Selecting a crystal with a set density of states near the Fermi level from crystals that contain tantalum

Task: find which of 14 crystals that contain tantalum has a density of states near the Fermi level of 0.78 states/eV per atom, within 0.03 states/eV per atom. The density of states near the Fermi level is calculated for one candidate at a time with LAK in VASP.

The table lists the mean nearest-neighbour distance for each candidate, taken from earlier calculations.

```
candidate,structure,mean nearest-neighbour distance (Å)
Ba2TaRuO6,P4/mmm,2.17
HfTa2MoC4,R3m,2.24
Ta3Mo,Fm-3m,2.87
TaPtGe,P4/nmm,2.66
TaSi2,I4/mmm,2.68
TaW2CN2,P3m1,2.20
TaAlNi2,Heusler,2.60
TiTaSi4,Amm2,2.51
TaCo2Mo,Cmmm,2.68
TiTaVN3,Imm2,2.12
TiTaC2,P4/mmm,2.21
TaCoIrRu,Pmmm,2.71
Ti2TaNi2Si3,Pm,2.42
ZrTa2SiC4,P3m1,2.03
```

For crystals that contain tantalum, the density of states near the Fermi level is mostly higher where the mean nearest-neighbour distance is larger, according to earlier results. The next candidate is chosen on this basis. Run 1: TiTaC2, giving 0.28 states/eV per atom. Too low. A candidate with a larger mean nearest-neighbour distance is next, TaCoIrRu (2.71 Å), which gives 0.79 states/eV per atom. The crystal therefore meets the target 0.78 states/eV per atom, which completes the search.